Screening crystals that contain sulfur for a given band gap

I went looking among 13 crystals that contain sulfur for one with a band gap of 1.8 eV (tolerance 0.1 eV), running the unnamed code with HSE06 on one candidate after another. I should mention that the geometries were relaxed beforehand with PBE. For guidance I used the known mean atomic mass of each candidate, given in this table.

| candidate | mean atomic mass (u) |
|---|---|
| Hg3TeS2 (P3m1) | 132 |
| Mg7HgSe2S6 (Cm) | 45 |
| ZrSnS4 (Imma) | 56 |
| ReSnS4 (Imma) | 72 |
| CrAlCdS4 (Imma) | 46 |
| CrCuS2 (P-3m1) | 45 |
| Sn4Te3S5 (R3m) | 85 |
| Zn3TeS2 (P3m1) | 65 |
| Mg2AlIn3S8 (R-3m) | 48 |
| Sn4Te2SeS5 (Cm) | 81 |
| YAuS2 (P3m1) | 87 |
| Cr2CdS4 (spinel) | 49 |
| TiZnCu2S4 (I-4) | 46 |

Earlier results for crystals that contain sulfur show that those with a higher mean atomic mass mostly have a smaller band gap, so I used that to guide my choice.

The first crystal I calculated was Zn3TeS2, which gave 1.2 eV. As the last result was too low, the search moved to a lower mean atomic mass and took Cr2CdS4 (49 u), giving 1.8 eV. So this one fits, and I did not need to look further.